Candidates from crystals that contain antimony with a target transverse speed of sound

Among 11 crystals that contain antimony, a transverse speed of sound of 2.14 km/s (tolerance 0.04 km/s) is sought. Each candidate is calculated in turn with PET-OMat-S using UPET.

Previously calculated volume per atom for each candidate:

| candidate | structure | volume per atom (Å³) |
|---|---|---|
| Fe3NiSbAs7 | Pm | 16.2 |
| In4SbAs2P | Pm | 30.5 |
| AlGaInSb3 | P3m1 | 32.3 |
| AlGa5Sb4As2 | Cm | 27.9 |
| Ga4SbAs3 | Pmm2 | 25.3 |
| GaIn2BSb4 | R3m | 30.2 |
| GaInSbN | P4/mmm | 19.0 |
| LiSbTe2 | Imma | 28.6 |
| AlGa5SbAs5 | Pm | 24.8 |
| In4BSb5 | R3m | 32.8 |
| Al2Ga4Sb3P3 | Pm | 25.3 |

Among crystals that contain antimony, a larger volume per atom mostly goes with a lower transverse speed of sound, according to earlier results. The search uses this.

1. Run 1 is GaInSbN. Its transverse speed of sound is 2.20 km/s.
2. To bring the value down, AlGa5SbAs5 is taken next, with a larger volume per atom of 24.8 Å³. It gives 2.72 km/s.
3. The result for AlGa5SbAs5 lies further from the target, although the volume per atom suggested otherwise. The search continues with this in mind. Since the value is above the target, a candidate with a larger volume per atom follows: AlGaInSb3, at 32.3 Å³. Result: 2.12 km/s.

This is the crystal sought, and the search ends.